The aim was to find the biaxial strain in the (0001) plane at which the density of Cd2SeS (R-3m) reached 6.171 g/cm³, within 0.010 g/cm³. This was done with PBE calculations in VASP. The calculations were restricted to the settings -1.6, -0.8, 0, +0.8 and +1.6 %, and no other values were accessible.

A first run was made at +0.8 % and gave 6.220 g/cm³. At this stage the result was too high. It is known that stretching a crystal usually lowers its density, so the search moved to +1.6 %. There the value was 6.167 g/cm³. The search was therefore finished, having reached 6.171 g/cm³ within the tolerance.